This page tracks a search for the biaxial strain in its plane that brings the mean nearest-neighbour distance of Hf2VSe6 (single layer) to 2.6029 Å within 0.0007 Å, with each run done in UPET at the PET-OMat-S level. The settings open to us are -1, -0.5, 0, +0.5 and +1 %, and no runs are possible in between.

Starting from −1 %, the result is 2.5959 Å. Our current value is too low. Physics points the way here: stretching a crystal usually moves its atoms apart. Following that, we moved to −0.5 % and obtained 2.5992 Å. A straight line through the last two runs reaches the target at about +0.06 %. The nearest available setting is 0 %, and it gives 2.6025 Å. That is close enough to the target of 2.6029 Å, and no further runs are needed.

Below, each run mentioned in the text appears once, in the same order as it was made.

```json
[
  {"strain (%)": -1, "mean nearest-neighbour distance (Å)": 2.5959},
  {"strain (%)": -0.5, "mean nearest-neighbour distance (Å)": 2.5992},
  {"strain (%)": 0, "mean nearest-neighbour distance (Å)": 2.6025}
]
```